# Adjusting thickness of a film with (010) faces to reach a set ionisation energy for AlGa3As2P2 (Cm)

The ionisation energy of AlGa3As2P2 (Cm) is to be brought to 5.197 eV (tolerance 0.002 eV) by varying the thickness of a film with (010) faces. Each run uses revPBE in GPAW 26.7.0. Geometries come from an earlier relaxation with PBEsol. Available settings for the runs: 3.9, 5.9, 7.9 and 9.8 Å. No other values can be run.

At 7.9 Å the first run gives 5.194 eV.

Result too low, direction unknown from one point. Run at 5.9 Å gives 5.198 eV.

The target was 5.197 eV, and this result is within tolerance. Done.